**Search over share of Si replaced by Ge for a set band gap in SiO2 (P6_3/mmc)**

Target: a band gap of 2.97 eV for SiO2 (P6_3/mmc), within 0.20 eV. The setting varied is share of Si replaced by Ge, and each run uses LDA in SIESTA. No settings other than 0, 25, 50, 75 and 100 % are available for calculation.

The first run, at 0 %, gives 6.31 eV. Too high at the first, end-of-range setting. That leaves settings on one side only. The next, 25 %, gives 4.84 eV. A linear estimate from the last two runs puts the target near 57 %. The closest setting available, 50 %, gives 4.19 eV. By a linear estimate the target lies at about 97 %. The nearest setting is 100 %, and it returns 2.40 eV. A straight line through the last two runs reaches the target at about 84 %. The nearest available setting is 75 %, which gives 3.05 eV. The result is close enough to the target, and no further runs are needed.